The aim is to find the biaxial strain in the (100) plane at which NbVO4 (Cmmm) reaches a density of 5.15 g/cm³, to within 0.02 g/cm³. We use PBE calculations, run in VASP. The workflow supports runs at -2, -1, 0, +1 and +2 % and at no other settings.

The first run, at -1 %, gives 5.24 g/cm³. The value so far is too high. Since stretching a crystal usually lowers its density, the next setting to try is 0 %, which gave 5.16 g/cm³. That is within the tolerance, so the search stops here.